The question addressed here is the pressure needed for the density of Ni3Sn2S2 (R-3m) to reach 7.57 g/cm³ within 0.06 g/cm³. It is answered by PBEsol calculations run in GPAW 26.7.0. Calculations are available only at 0, 5, 10, 15 and 20 GPa.

The initial run is made at 0 GPa and gives 7.19 g/cm³. So far the value is too low. It is known that pressure raises the density. The next run accordingly used 10 GPa and obtained 7.86 g/cm³.

A linear estimate from the last two runs places the target near 5.7 GPa. The closest setting that can be used is 5 GPa, and it yields 7.56 g/cm³. This satisfies the tolerance around the target 7.57 g/cm³, and the search concludes after three runs.

The following table summarises every run discussed above, listed in the order of execution.

```
pressure (GPa)	density (g/cm³)
0	7.19
10	7.86
5	7.56
```